We want the mean nearest-neighbour distance of TaVSe5 (Pm) to be 2.4318 Å, within 0.0020 Å. The question is which pressure gives this. Calculations with PBE in VASP answer it. Calculations are available only at 0, 1, 2 and 4 GPa.

Start with 0 GPa. The calculation returns 2.4648 Å. We have a value that is too high. It is known that pressure usually brings the atoms closer together. This points to 1 GPa as the next setting. That run gives 2.4384 Å. The last step went the right way, but not far enough. So the next run is at 2 GPa, further on. It gives 2.4324 Å. This meets the target of 2.4318 Å within the tolerance. The search took three runs.

All runs so far are collected in the following table, in order.

```
pressure (GPa),mean nearest-neighbour distance (Å)
0,2.4648
1,2.4384
2,2.4324
```